Finding the pressure at which SiPbC2 (Pmm2) reaches a target lattice parameter b

The question: at which pressure does the lattice parameter b of SiPbC2 (Pmm2) reach 3.138 Å, within 0.001 Å? We answer it with rev-vdW-DF2 calculations in VASP. The available settings are 0, 0.5, 1, 1.5 and 2 GPa. No other values can be run.

At 0 GPa, the first run gives 3.145 Å.

The current result is too high. We know that pressure usually shortens the lattice parameters. So we move to 0.5 GPa. The result there is 3.138 Å.

This meets the target of 3.138 Å. The search took two runs.